Among 14 crystals of two elements, one was sought with a density of 10.2 g/cm³, within 0.3 g/cm³. The PBE calculations, run in the unnamed code, took one candidate at a time.

The table gives the mean atomic mass of each candidate, known in advance.

| candidate | structure | mean atomic mass (u) |
|---|---|---|
| La6N | P-3m1 | 121 |
| CdS | Pmmn | 72 |
| WF3 | C2/m | 60 |
| TiTa7 | Cmmm | 164 |
| BaRe | CsCl type | 162 |
| P3O2 | R-3m | 25 |
| AuBr6 | P6/mmm | 97 |
| CsH | zinc blende | 67 |
| Ta2H5 | I-4m2 | 52 |
| Pb2Se | rutile | 164 |
| SbSe5 | P4mm | 86 |
| MgH2 | Cm | 9 |
| SiSn2 | fluorite | 89 |
| Si2C | antifluorite | 23 |

For crystals of two elements, earlier results suggested that a higher mean atomic mass usually meant a higher density, so the search followed that lead.

CsH was calculated first. Its density came to 2.6 g/cm³.

Since the value was below the target, TiTa7 was tried next, with a higher mean atomic mass of 164 u. The result was 15.0 g/cm³.

Fitting a straight line to the two latest results gave a mean atomic mass of about 126 u. The nearest remaining candidate, La6N with 121 u, yielded 6.2 g/cm³.

That was too low, so the next candidate had a higher mean atomic mass: BaRe, with 162 u. It gave 10.4 g/cm³.

This crystal met the target, and the search ended there.